Locating a specified density among crystals of space group Cm that contain nitrogen

The search covers 14 crystals of space group Cm that contain nitrogen. Target: a density of 5.33 g/cm³, tolerance 0.30 g/cm³. Each candidate is calculated separately with r2SCAN in VASP.

The table below gives the mean atomic mass of every candidate, which is known beforehand.

| candidate | mean atomic mass (u) |
|---|---|
| Zr2W3MoN6 | 76 |
| Ta5WN3 | 126 |
| HfTiCN | 63 |
| In2PN | 69 |
| B6AsN5 | 17 |
| Al2Ga3InN6 | 38 |
| Ga3InN4 | 48 |
| Ga4B2As3N3 | 47 |
| Ga2PN | 46 |
| Al2PN | 25 |
| Ga4In2Sb3N3 | 76 |
| YScAl2N4 | 30 |
| AlInB2N4 | 27 |
| Ta3NbCN3 | 86 |

Within crystals of space group Cm that contain nitrogen, earlier results link a higher mean atomic mass to a higher density in most cases. The selection relies on this.

The search starts with Ga4In2Sb3N3, which gives 6.27 g/cm³. Since the value exceeds the target, In2PN is chosen next for its lower mean atomic mass of 69 u. Result: 5.65 g/cm³. From a straight line through the two latest results, the target corresponds to a mean atomic mass of about 65 u. The next candidate is HfTiCN, at 63 u, with a result of 9.52 g/cm³. Contrary to expectation, the result for HfTiCN moved away from the target. This shows that the mean atomic mass does not account for everything. The search continues from here. Since the value exceeds the target, YScAl2N4 is chosen next for its lower mean atomic mass of 30 u. Result: 4.60 g/cm³. Joining the last two results by a straight line gives a mean atomic mass of roughly 35 u for the target. The closest candidate left is Al2Ga3InN6, with 38 u. It gives 5.46 g/cm³. This is the crystal sought, and the search ends.